Finding the biaxial strain in the (0001) plane that gives BN (P6_3/mmc) a chosen maximum zone-centre phonon frequency without LO shift

The question is which biaxial strain in the (0001) plane brings the maximum zone-centre phonon frequency without LO shift of BN (P6_3/mmc) to 1442.93 cm⁻¹, within 6.00 cm⁻¹. Calculations with LDA in CP2K answer it. The available settings are -0.75, 0, +0.75 and +1.5 %. No others can be run.

At 0 %, the first result is 1398.52 cm⁻¹.

The value falls short of the target. One run cannot show which way to go. A second run at -0.75 % gives 1440.79 cm⁻¹. The result lies within the tolerance. No further runs are needed.